**Screening crystals that contain lead for a given mean nearest-neighbour distance**

The goal is a crystal with a mean nearest-neighbour distance of 2.773 Å. A deviation of up to 0.040 Å is accepted. There are 15 crystals that contain lead to choose from. We calculate them one by one with HSE06 in the unnamed code. For all candidates, the mean atomic mass is known in advance. It is given below.

```
candidate,mean atomic mass (u)
Pb6Te3Se2S (Pmm2),151.33
K2Ge2Pb2O7 (P-3),57.68
ZnCu2PbS4 (I-42m),65.99
Pb2Se3S (Fmm2),113.90
HgPbSe2 (P-4m2),141.43
CaPbF4 (P4/mmm),53.88
PbF2 (fluorite),81.73
CdPbO3 (R-3),73.52
LiCuHgPbTe4 (I-4),123.58
PbSe (CsCl type),143.09
Cu2PbO2 (I4_1/amd),73.26
NiPbO2 (Cmcm),74.47
GePbAs2 (I-42d),107.42
RhPb (NiAs type),155.06
ZnCu2PbSe2S2 (Fmm2),77.72
```

Among crystals that contain lead, earlier results link a higher mean atomic mass to a larger mean nearest-neighbour distance in most cases. This guides the search. The first candidate is CdPbO3. Its mean nearest-neighbour distance comes out at 2.154 Å. This is too low. So a crystal with a higher mean atomic mass is next: LiCuHgPbTe4, with a mean atomic mass of 123.58 u. It gives 2.678 Å. The last two results suggest, on a straight line, a mean atomic mass of about 132.66 u. So HgPbSe2 comes next, with 141.43 u. It gives 2.765 Å. The crystal matches the target within the tolerance. The search ends.